## Finding the biaxial strain in the (100) plane that gives Cd2SnO4 (Pbam) a chosen minimum direct gap

Using DD-r2SCANH in the unnamed code, we vary the biaxial strain in the (100) plane for Cd2SnO4 (Pbam) until its minimum direct gap comes to 3.02 eV, within 0.02 eV. Before these calculations, all structures had been relaxed with HSE06. The set of possible settings is limited to -2.4, -1.2, 0, +1.2 and +2.4 %.

Our first run is at 0 %. It yields 2.89 eV.

The value is below the target. Since one run gives no direction, we try -2.4 % next, which gives 3.01 eV. That is close enough to the target of 3.02 eV, and the search stops.